**Exercise: setting the maximum zone-centre phonon frequency without LO shift of AlNi (CsCl type) by changing the biaxial strain in the (001) plane**

At which biaxial strain in the (001) plane does the maximum zone-centre phonon frequency without LO shift of AlNi (CsCl type) reach 320.43 cm⁻¹, within 0.50 cm⁻¹? We answer this with EAM calculations in LAMMPS. The available runs cover -1.5, -0.75, 0, +0.75 and +1.5 %, and no other settings.

The first run, at 0 %, gives 322.54 cm⁻¹. The value lies above the target, and one run alone does not show the direction. So we also calculate at -1.5 % and get 332.50 cm⁻¹.

This step took us further from the target, so we go to the other side, to +1.5 %, and get 320.43 cm⁻¹. That meets the target of 320.43 cm⁻¹ within the tolerance, and the search ends.

For reference, the following table collects every run from this section in the order they were done.

| strain (%) | max. phonon at Γ, no LO shift (cm⁻¹) |
|---|---|
| 0 | 322.54 |
| -1.5 | 332.50 |
| 1.5 | 320.43 |